### Finding the pressure that gives Ta2NbVO10 (Pm) a set density

The pressure is sought at which the density of Ta2NbVO10 (Pm) comes to 6.01 g/cm³ (tolerance 0.01 g/cm³). Method: r2SCAN in VASP. The calculations can be run at 0, 1.5, 3 and 4.5 GPa and at no other setting.

At 0 GPa: 5.87 g/cm³. The current value is too low. As pressure raises the density, 3 GPa is the setting to try next. It gives 5.97 g/cm³. Drawing a straight line through the last two results gives roughly 4.2 GPa. The closest setting, 4.5 GPa, yields 6.01 g/cm³. The result is close enough to 6.01 g/cm³, so the search is complete after three runs.